**Biaxial strain in the (100) plane and the strain normal to the plane of SiO2 (rutile)**

The aim is to find the biaxial strain in the (100) plane at which the strain normal to the plane of SiO2 (rutile) reaches −2.0 %, within 0.2 %. This is determined by calculations with non-SCC DFTB in DFTB+. The admissible settings for a run are limited to -2, -1, +1 and +2 %.

Starting at +1 %, the calculation gives −1.1 %. At this stage the result was too high. It is known that a crystal that is stretched in a plane usually gets thinner across it. Accordingly, the search moved to +2 %, where the calculated value was −2.1 %. As this is within the tolerance of the target value, no further runs were made. The search required two runs.